Search among 10 crystals that contain tin for a minimum direct gap of 1.731 eV, within 0.080 eV. Method: PBE+D3 in GPAW, one candidate per run. Structures: relaxed with PBEsol prior to these calculations.

Known mean atomic mass for all candidates:

| candidate | structure | mean atomic mass (u) |
|---|---|---|
| GeSn3O8 | C2/m | 46.4 |
| SiGeSn2O8 | P3 | 38.8 |
| Cs2Sn2Br3Cl3 | P4mm | 84.9 |
| SnO2 | I4_1/amd | 50.2 |
| SnSiO4 | C2 | 35.1 |
| SnO2 | P3_121 | 50.2 |
| Si3SnO8 | C2 | 27.6 |
| SnO2 | rutile | 50.2 |
| SnSiO4 | Pmn2_1 | 35.1 |
| SnO2 | P6_222 | 50.2 |

Among crystals that contain tin, a higher mean atomic mass mostly goes with a smaller minimum direct gap, according to earlier results. The search uses this.

1. The first candidate is SnSiO4 (Pmn2_1), with a minimum direct gap of 2.076 eV.
2. Above target. SiGeSn2O8, whose mean atomic mass is higher at 38.8 u, gives 2.804 eV.
3. For SiGeSn2O8 the result moved the wrong way. This shows that mean atomic mass alone does not determine the outcome. The search continues. A candidate with a higher mean atomic mass should bring the value down. The next one is SnO2 (I4_1/amd), whose mean atomic mass is 50.2 u, and it gives 1.726 eV.

This crystal matches the target of 1.731 eV. The search ends after three runs.